The task is to find out at which pressure the density of TiPbTeO2 (I4mm) equals 8.22 g/cm³, within 0.09 g/cm³, using calculations with PET-OMAD-S in UPET. The available settings are 0, 5, 10 and 20 GPa, and runs can only be done at these values.

For a start, we try 0 GPa, which gives 8.04 g/cm³. So far the value is too low. Here some physics helps: pressure raises the density. Following that, we try 10 GPa and get 8.81 g/cm³.

Between 0 GPa and 10 GPa the value passes the target, so we run at 5 GPa next and get 8.49 g/cm³. So the search ends without a match. The target, 8.22 g/cm³, lies between the results of the neighbouring settings 0 GPa and 5 GPa, and neither is close enough. Of the two, 0 GPa comes closest with 8.04 g/cm³. If we join the two results with a straight line, it crosses the target at about 2.0 GPa.